On the pressure required for a given lattice parameter a of TiNiGe (half-Heusler)

The aim is to find the pressure at which the lattice parameter a of TiNiGe (half-Heusler) equals 5.556 Å, within a tolerance of 0.006 Å. The calculations use r2SCAN in GPAW 26.7.0. The set of settings at which calculations were possible is limited to 0, 3, 6 and 12 GPa.

At 0 GPa, the initial run yields 5.620 Å. The value obtained so far is too high. Since pressure usually shortens the lattice parameters, the next run uses 3 GPa, which gives 5.586 Å. Drawing a straight line through the two most recent results suggests about 5.6 GPa. The run is therefore made at 6 GPa, the nearest available setting, and yields 5.556 Å. This value meets the target of 5.556 Å within the tolerance, so no further runs are required.